For BaNaBi (P-62m), the question is which biaxial strain in the (0001) plane gives a minimum direct gap of 0.83 eV, with a tolerance of 0.01 eV. The runs use r2SCAN in VASP. Before these calculations, the structures were relaxed with a different method, PBEsol. Calculations are available only at 0, +0.75, +1.5 and +2.25 %.

At 0 %, the first calculation gives 0.90 eV. At the first setting, which lies at the edge of the range, the value was too high. The search continues on the only side left, with +1.5 %, and the result is 0.75 eV. Drawing a straight line through the last two results puts the target near +0.70 %. The run is made at +0.75 %, the nearest available setting, and gives 0.83 eV. The result is within the tolerance, and with that the search is complete after three runs.

The table below lists all of these runs in the order in which they were made.

| strain (%) | minimum direct gap (eV) |
|---|---|
| 0 | 0.90 |
| 1.5 | 0.75 |
| 0.75 | 0.83 |